At which share of S replaced by Te does the lattice parameter b of Cd4SeS3 (Cm) reach 4.418 Å, within 0.020 Å? We answer this with PBEsol calculations in VASP 6.6.1. Only the settings 0, 33.3, 66.7 and 100 % are available for runs.

Start with 0 %: the result is 4.174 Å. The first result, taken at an end of the range, was too low. That leaves settings on one side only, so we go on with 33.3 %, which yields 4.295 Å. A linear estimate from the last two runs points to about 67 %, so we run at 66.7 %, the closest setting, and get 4.412 Å. This is within the tolerance, so the search stops here.

The following table summarises each run in the order of calculation.

| share replaced (%) | b (Å) |
|---|---|
| 0 | 4.174 |
| 33.3 | 4.295 |
| 66.7 | 4.412 |